For InIr (CsCl type), we look for the biaxial strain in the (001) plane that gives a Fermi velocity of 3.2 ×10⁵ m/s, accepting a deviation of 0.1 ×10⁵ m/s. The runs are done with GPAW at the r2SCAN level. All structures come from a preceding relaxation carried out with PBE. Keep in mind that calculations are possible at 0, +1, +2 and +3 % and at no other settings.

The starting point is +3 %, with a result of 3.9 ×10⁵ m/s. Because the opening run was made at an extreme setting and already gave a value that is too high, the search can only move in one direction. We continue with +1 %, which yields 3.5 ×10⁵ m/s. The last two runs, joined by a straight line, point to roughly -0.5 %. At 0 %, the nearest setting available, the result is 3.2 ×10⁵ m/s. The target is reached within the tolerance after three runs, and the search is complete.

The table that follows records each run in turn, in the order of execution.

\begin{tabular}{lr}
\hline
strain (\%) & mean Fermi velocity (×10⁵ m/s) \\
\hline
3 & 3.9 \\
1 & 3.5 \\
0 & 3.2 \\
\hline
\end{tabular}